We have 11 crystals of two elements and want one with an elastic constant C12 of 104 GPa, give or take 3 GPa. The elastic constant C12 is obtained from PBE+D3 calculations in CP2K 2026.2, for one candidate after another. The mean nearest-neighbour distance of each candidate is known from earlier calculations and is listed below.

```
candidate	structure	mean nearest-neighbour distance (Å)
GaAs	zinc blende	2.481
GaP	zinc blende	2.372
LiCl	rock salt	2.547
Li3Ga	Fm-3m	2.715
NaCl	rock salt	2.841
InN	zinc blende	2.185
CdO	rock salt	2.386
BiTe	P-3m1	3.132
HgTe	wurtzite	2.853
CdSe	rock salt	2.845
SrCd	CsCl type	3.507
```

We choose with a rule drawn from earlier results for crystals of two elements: a larger mean nearest-neighbour distance mostly means a lower elastic constant C12.

Our first choice is GaAs. Its elastic constant C12 is 45 GPa. That is too low, so next we take a crystal with a smaller mean nearest-neighbour distance: InN, whose mean nearest-neighbour distance is 2.185 Å. It gives 106 GPa. That matches 104 GPa within the tolerance, so this crystal is the one sought, found after two runs.